At which biaxial strain in the (001) plane does the volume per atom of TaW6 (C2/m) come to 16.25 Å³, within 0.01 Å³? This is found out here by a series of calculations with CHGNet 0.3.0, carried out in the chgnet package. Calculations can be run only at the following settings: -3.6, -2.4, -1.2 and 0 %.

The first run is made at 0 %, and a value of 16.43 Å³ is obtained.

So far the result is too high. It is known that stretching a crystal usually gives it more volume. Accordingly, -1.2 % is tried next, and 16.34 Å³ is obtained.

By a linear estimate through the last two points, about -2.4 % would be needed. The run is therefore made at -2.4 %, the nearest available setting, and gives 16.25 Å³.

The difference from the target, 16.25 Å³, is now within the tolerance, so the search can be ended.